**Biaxial strain in the (001) plane and the band gap of WMoTe3S (Pmc2_1): locating a target value**

Exercise: at which biaxial strain in the (001) plane does the band gap of WMoTe3S (Pmc2_1) reach 0.349 eV, within 0.010 eV? We answer this with calculations using rev-vdW-DF2 in VASP 6.6.1. Calculations are available only at 0, +1, +2 and +3 %.

We start at 0 %. The result is 0.622 eV.

The first run used a setting at one end of the range, and its value is too high. Only settings on one side remain. The next run uses +2 %. It gives 0.454 eV.

The last two runs define a straight line. On it, the target lies at roughly +3.3 %. The closest setting we can use is +3 %, which gives 0.348 eV.

The result lies within the tolerance. We are done after three runs.